For PbS (rock salt), where does the density hit 7.09 g/cm³, to within 0.03 g/cm³, as we vary the biaxial strain in the (001) plane? We find out with r2SCAN in GPAW 26.7.0. We're limited here, because the only settings available for a run are 0, +1.2, +2.4 and +3.6 %.

The first run is at 0 %, and it comes out at 7.48 g/cm³. The value so far is too high, and since stretching a crystal usually lowers its density, the next setting to try is +2.4 %, which gives 7.17 g/cm³.

That moved the right way but not far enough, so we go further, to +3.6 %, and get 7.03 g/cm³. The target of 7.09 g/cm³ lies between the results for the neighbouring settings +2.4 % and +3.6 %, and since there is nothing available between them and neither result is within the tolerance, no setting meets the target. The closest is +3.6 %, with 7.03 g/cm³. A straight line between the two would hit the target at about +3.1 %.